Here we search for the strain along [0001] under uniaxial stress that gives ZnBeTeSe (R3m) a mean nearest-neighbour distance of 2.3628 Å, to within 0.0010 Å. The calculations are done with MACE-MPA-0, using MACE. We cannot choose any setting we like here. The only ones we can run are 0, +1, +2 and +3 %.

The first run, at +1 %, gives 2.3708 Å.

The value so far is too high. We know that stretching a crystal usually moves its atoms apart, so the next setting should lie on the side this points to. We try 0 %, which gives 2.3632 Å. That result lies within the tolerance, and we can stop here. The search took two runs.